Candidates: 9 crystals of space group C2/m. Wanted: a band gap of 3.485 eV, tolerance 0.200 eV. The band gap is computed candidate by candidate with LAK in VASP. The input structures had been relaxed with PBEsol first. Already available for all candidates: the mean atomic mass.

| candidate | mean atomic mass (u) |
|---|---|
| Mg3HgF8 | 35.5 |
| ScGa2In3N6 | 51.1 |
| HfTi2Nb3C6 | 52.1 |
| Mg3ZnF8 | 24.2 |
| LiVS2 | 30.5 |
| Mg3CdF8 | 28.1 |
| Hf6C5 | 102.8 |
| Na2PS3 | 28.9 |
| La2FeCoO6 | 48.9 |

For crystals of space group C2/m, earlier results link mean atomic mass and band gap. A higher mean atomic mass mostly means a smaller band gap. The next candidate is chosen on that basis. The first candidate is LiVS2. Its band gap comes out as 0.000 eV. Too low. So the next pick has a lower mean atomic mass. Mg3ZnF8, with 24.2 u, gives 6.493 eV. Linear estimate from the last two results: mean atomic mass of about 27.1 u. Nearest remaining candidate: Mg3CdF8, 28.1 u. Result: 6.112 eV. That is too high. Next comes a crystal with a higher mean atomic mass: Na2PS3, at 28.9 u. It gives 3.426 eV. The target was 3.485 eV. This crystal meets it. No further candidates are needed.